Quasiparticle mass enhancement of FeRh2S4 (C2/m) as a function of strain along [001] under uniaxial stress

This entry determines the strain along [001] under uniaxial stress at which the quasiparticle mass enhancement of FeRh2S4 (C2/m) reaches 2.13, within 0.01, using PBEsol+DMFT calculations in w2dynamics 1.1.5 on the bands of Quantum ESPRESSO 7.5. Relaxed structures served as input, obtained beforehand with PBEsol. DMFT describes the paramagnet at 600 K. Calculations are available only at the following settings: -1, 0, +1 and +2 %.

Starting at 0 % yields 1.93. Too low, and with only one point the trend is unknown. A run at +1 % gives 2.02. On a straight line through the previous two results the target falls at about +2.2 %. Running at +2 %, the nearest setting, gives 2.13. Here the result is close enough to 2.13 to fall within the tolerance, which ends the search.